One candidate at a time, HSE06@PBE calculations in GPAW give the band gap of 12 crystals of space group Cm until one reaches 1.27 eV, within 0.10 eV. All crystals were relaxed with PBEsol first. Known in advance, the mean atomic mass of each candidate is listed below:

| candidate | mean atomic mass (u) |
|---|---|
| Bi2Sb2Te5Se | 137.85 |
| MgSiO3 | 20.08 |
| KPH2SO3 | 19.02 |
| AlSbN2 | 44.19 |
| AlGaIn2S5O | 50.26 |
| MgZnGe2O6 | 33.09 |
| TaIn2SbO8 | 55.03 |
| Al2Ga2As3P | 56.14 |
| AlIn2As3 | 80.23 |
| Mg6Te5Se | 71.90 |
| Mg4Zn2CdHgS8 | 49.84 |
| Al3GaSb4 | 79.71 |

In earlier results on crystals of space group Cm, mean atomic masses and band gaps mostly move in opposite directions: a higher mean atomic mass, a smaller band gap. That guides the choice.

Starting with TaIn2SbO8 gives 2.97 eV.

To bring the value down, the next candidate has a higher mean atomic mass: AlIn2As3 (80.23 u). It returns 1.04 eV.

Joining the last two results by a straight line points to a mean atomic mass of roughly 77.23 u. Al3GaSb4 lies nearest with 79.71 u and yields 1.33 eV.

Done in three runs: this crystal is the one that was looked for.